At which biaxial strain in the (001) plane does the volume per atom of Zn4Ni3Cu (I4/mmm) reach 11.744 Å³, within 0.006 Å³? We answer this with PBEsol calculations in VASP. Runs are possible only at -0.8, 0, +0.8 and +1.6 %.

At -0.8 %, the first run gives 11.655 Å³. So far the value is too low. We know that stretching a crystal usually gives it more volume. The search therefore moves to +0.8 % and obtains 11.745 Å³. This is within the tolerance, so the search ends.